Among 9 crystals of space group Cm, which one has a mean nearest-neighbour distance of 2.386 Å to within 0.040 Å? I find out by calculating candidates one by one with PBEsol, in GPAW 26.7.0. Each candidate's mean atomic mass is given below. These values are known before the search starts.

```
candidate    mean atomic mass (u)
CsSrBr3                      92.0
GeAs2Te2S2                   77.4
Zr2HfTiO8                    44.7
Cu2HgSiTe3S                  96.3
Zr4SiGe7                     75.1
MgIn2Sb                      93.9
Al2In2AsN3                   50.1
TiSiAs2O                     48.4
Zn4Se3S                      66.3
```

Among crystals of space group Cm, a higher mean atomic mass has mostly gone with a larger mean nearest-neighbour distance in earlier results. I let this guide which candidate to try.

1. I start with Al2In2AsN3 and obtain 2.030 Å.
2. To bring the value up I take Zr4SiGe7, whose mean atomic mass of 75.1 u is higher. It yields 2.662 Å.
3. A linear estimate from the last two results places the target near a mean atomic mass of 64.2 u. The closest remaining candidate is Zn4Se3S (66.3 u). It gives 2.382 Å.

So this is the crystal the search was meant to find.